### Searching crystals that contain zinc for a chosen volume per atom

Calculations with PBEsol in Quantum ESPRESSO search 13 crystals that contain zinc for a volume per atom of 22.833 Å³, within 0.500 Å³, one candidate at a time. For every candidate, the mean atomic mass is available beforehand and appears in the table below.

| candidate | mean atomic mass (u) |
|---|---|
| Zn5Te3Se2 (I-4m2) | 87 |
| ZnCd3Se2S2 (Pmm2) | 78 |
| ZnBeTeSe (R3m) | 70 |
| Zn5CdTe2S4 (Cm) | 69 |
| ZnCd2SeS2 (Imm2) | 72 |
| Zn2SeS (R-3m) | 60 |
| ZnAu (Fd-3m) | 131 |
| Cs2ZnS2O6 (R-3m) | 45 |
| ZnPbSeS (P4/mmm) | 96 |
| ZnPdPb2 (Pmm2) | 147 |
| Zn2AlInO5 (P6_3/mmc) | 39 |
| Zn2Al3GaO8 (R-3m) | 29 |
| Zn2GeSnN4 (Pc) | 47 |

Among crystals that contain zinc, a higher mean atomic mass mostly goes with a larger volume per atom, as earlier results show. The search uses this to pick candidates.

The first candidate is ZnCd2SeS2, and its volume per atom is 23.890 Å³. Since the value is too high, the search moves to Zn5CdTe2S4, whose mean atomic mass is lower at 69 u. Its result is 22.647 Å³. This crystal is the one the search looks for, so the search ends.